Finding the thickness of a film with (100) faces that gives PdPtSi2 (Pmn2_1) the wanted surface energy

We seek the thickness of a film with (100) faces at which PdPtSi2 (Pmn2_1) attains a surface energy of 1.680 J/m² to within 0.002 J/m², determining it through PBEsol calculations in VASP 6.6.1. In practice this question can only be addressed at 3.5, 5.3, 7.1 and 8.8 Å, since these are the only settings at which runs are possible.

The search begins at 5.3 Å, where the result is 1.645 J/m². The result falls short of the target, but one run alone does not reveal which way to move, so a further calculation at 8.8 Å follows and gives 1.684 J/m². Because the target falls between what was found at 5.3 Å and at 8.8 Å, the search continues at 7.1 Å, between the two, and obtains 1.680 J/m². This lies within the tolerance, and the search ended there.